## Finding the biaxial strain in the (001) plane that gives Y2Sc2InN5 (I4mm) the wanted volume per atom

To find the biaxial strain in the (001) plane that gives Y2Sc2InN5 (I4mm) a volume per atom of 12.55 Å³ (within 0.03 Å³), I ran VASP with PBEsol at several settings. Keep in mind that the settings are limited to -2, -1, 0, +1 and +2 %.

I began with a run at 0 %. It came out at 12.81 Å³. So far the value is too high. Since stretching a crystal usually gives it more volume, the next setting should be -2 %. It gives 12.56 Å³. This lies within the tolerance of the target. The search took two runs.